# Tuning the mean nearest-neighbour distance of Sr3Ni2O5 (Immm) by biaxial strain in the (100) plane

At which biaxial strain in the (100) plane does the mean nearest-neighbour distance of Sr3Ni2O5 (Immm) come to 2.136 Å, within 0.004 Å? Calculations with PBE in VASP are used to answer this. No runs can be made at settings other than -2.4, -1.2, 0, +1.2 and +2.4 %.

Starting at -2.4 %, the result is 2.071 Å. The value so far is too low. Since stretching a crystal usually moves its atoms apart, the next setting is 0 %, which gives 2.119 Å. From a straight line through the two latest points, the target lies at about +0.8 %. At +1.2 %, the nearest setting, the result is 2.136 Å. This is within the tolerance, and the search ends here.